**Tuning the band gap of In2SiGeO7 (Cm) by biaxial strain in the (001) plane**

Goal: find the biaxial strain in the (001) plane at which the band gap of In2SiGeO7 (Cm) equals 1.843 eV to within 0.020 eV. Method: PBE calculations in VASP 6.6.1. Only the following settings can be used in a run: 0, +1.2, +2.4 and +3.6 %.

At 0 %, the first run gives 2.240 eV.

The result of the first run, made at the edge of the range of settings, was above the target. This leaves settings on one side only. Of these, +1.2 % is run next, with the result 2.125 eV.

A straight line through the last two runs reaches the target at about +4.1 %. The nearest available setting is +3.6 %, and it gives 1.852 eV.

This lies within the tolerance around the target, and the search is complete after three runs.